Which of 8 crystals of space group P-6m2 that contain selenium has a formation energy of -1.9105 eV/atom, within 0.0800 eV/atom? To find out, the formation energy is calculated with PBEsol in SIESTA 5.4.2 for one candidate at a time. Earlier calculations give the volume per atom of each candidate, as listed in the following table.

| candidate | volume per atom (Å³) |
|---|---|
| Ca3Te2Se | 29.5 |
| Ni2TeSe | 16.3 |
| Cu2TeSe | 18.3 |
| Sr3Te2Se | 34.0 |
| Na4SrSeC | 24.2 |
| Ba3Te2Se | 39.7 |
| Ca3SeS2 | 23.7 |
| Lu2ScGaSe6 | 26.1 |

Previous results for crystals of space group P-6m2 that contain selenium indicate that a larger volume per atom mostly comes with a lower formation energy. Candidates are chosen with this in mind.

1. For Cu2TeSe, the first candidate, the calculation gives 0.0260 eV/atom.
2. With the last value too high, Sr3Te2Se is taken next, as its volume per atom (34.0 Å³) is larger. The calculation yields -1.8714 eV/atom.

With -1.8714 eV/atom, Sr3Te2Se reaches the target of -1.9105 eV/atom within the tolerance. The search took two runs.